Setting the mean nearest-neighbour distance of WMoSe2S2 (P-6m2) by biaxial strain in the (0001) plane

At which biaxial strain in the (0001) plane does the mean nearest-neighbour distance of WMoSe2S2 (P-6m2) reach 2.4778 Å, within 0.0020 Å? Calculations with rev-vdW-DF2 in CP2K answer this question. Only the following settings are available for the runs: -3, -1.5, 0, +1.5 and +3 %.

Starting at 0 %, the calculation yields 2.4882 Å. It is known that stretching a crystal usually moves its atoms apart. As the current value is too high, the next setting is -1.5 %, and it gives 2.4785 Å. Since the result falls within the tolerance of the target, the search ends.